The question is which pressure brings the change in volume per atom of Li3BiS3 (R3c) to -28.75 %, within 0.80 %. It is answered by r2SCAN calculations carried out with the unnamed code. Runs are available at 5, 10, 15 and 20 GPa and at no intermediate or further settings.

The run at 10 GPa is the first and gives -19.78 %.

Too high a value was obtained. With only one run the direction is unknown, so a second one is done at 20 GPa. It gives -28.74 %. This meets the target within the tolerance. The search stops here, with two runs made in total.